# Selecting from crystals of space group P-6m2 by maximum zone-centre phonon frequency without LO shift

The aim is to find which of 10 crystals of space group P-6m2 has a maximum zone-centre phonon frequency without LO shift of 359 cm⁻¹, within 10 cm⁻¹. The maximum zone-centre phonon frequency without LO shift is calculated for one candidate at a time with PET-OMat-S in UPET. The table lists the bulk modulus of each candidate, taken from earlier calculations.

```
candidate  bulk modulus (GPa)
InPd4                  127.15
RbTl6Au4                33.67
Ta2NbN3                317.23
Y2Se2S                  56.00
Sr3BiP                  24.51
ZnCo6P4                201.08
La2TaNbN4              204.84
FeCo2Pd                158.64
TaNbGaCo3              196.39
WMoSb2                 145.28
```

Earlier results for crystals of space group P-6m2 show that those with a higher bulk modulus mostly have a higher maximum zone-centre phonon frequency without LO shift. This guides the choice of the next candidate.

The first candidate is InPd4, with a maximum zone-centre phonon frequency without LO shift of 201 cm⁻¹. The result is too low, so the next candidate has a higher bulk modulus: ZnCo6P4, at 201.08 GPa. It gives 458 cm⁻¹. On a linear estimate, the target corresponds to a bulk modulus of about 172.60 GPa. Among the candidates not yet tried, FeCo2Pd is closest with 158.64 GPa. Its result is 259 cm⁻¹. Fitting a straight line to the last two points gives a target bulk modulus near 179.97 GPa. TaNbGaCo3, with 196.39 GPa, is the nearest candidate left and gives 361 cm⁻¹. The value falls inside the tolerance. This is the crystal the search was for.